For Cd2TeSe (P3m1), the aim was to find the thickness of a film with (11-20) faces at which the ionisation energy reaches 5.60 eV, to within 0.01 eV. The calculations were made with PBEsol in GPAW 26.7.0. All structures had first been relaxed with LDA, and the calculations were made on those. Only the settings 4.4, 6.6, 8.8 and 11 Å can be run, and no values in between.

A first run at 4.4 Å gave a value of 5.67 eV. With the extreme setting of the first run giving too high a result, every remaining candidate lay on a single side of it. Of these, 6.6 Å was tried next, and the calculation returned 5.60 eV. With this result the target is met within the tolerance, after two runs.